**Finding the pressure that gives PtRu9 (P-6m2) a desired lattice parameter a**

To find out which pressure gives PtRu9 (P-6m2) a lattice parameter a of 2.692 Å, within 0.002 Å, we carry out a series of PET-MAD-S 1.6 calculations in UPET 0.3.1. Calculations are available only at the following settings: 0, 2.5, 5 and 10 GPa.

Starting at 2.5 GPa, the result is 2.700 Å.

The value so far is too high. Since pressure usually shortens the lattice parameters, the next setting to try is 10 GPa, which gives 2.676 Å.

From a linear estimate based on the last two runs, the target should be reached near 5.0 GPa. The closest setting we can use is 5 GPa, and it yields 2.692 Å.

Since this agrees with 2.692 Å within the tolerance, the search is complete after three runs.

To summarise the procedure, the runs are set out below in the order in which they were carried out.

```
pressure (GPa)  a (Å)
2.5             2.700
10              2.676
5               2.692
```